Reaching a chosen density in SiGe3 (P3m1) by adjusting biaxial strain in the (0001) plane

At which biaxial strain in the (0001) plane does the density of SiGe3 (P3m1) reach 4.823 g/cm³, within 0.010 g/cm³? To answer this, calculations with LDA in CP2K 2026.2 are run at several settings. A run is possible at each of -1.5, -0.75, 0, +0.75 and +1.5 %, and these are the only settings we can use.

We begin at -0.75 %, where the calculation yields 4.888 g/cm³. The result up to this point is too high. It is known that stretching a crystal usually lowers its density, so the setting has to be shifted accordingly, and with +0.75 % the calculation gives 4.765 g/cm³. From the last two points, a straight line hits the target at about +0.04 %. Running at 0 %, as close as the settings allow, yields 4.826 g/cm³. The result is close enough to the target value of 4.823 g/cm³ to fall within the tolerance, and the search is complete after three runs.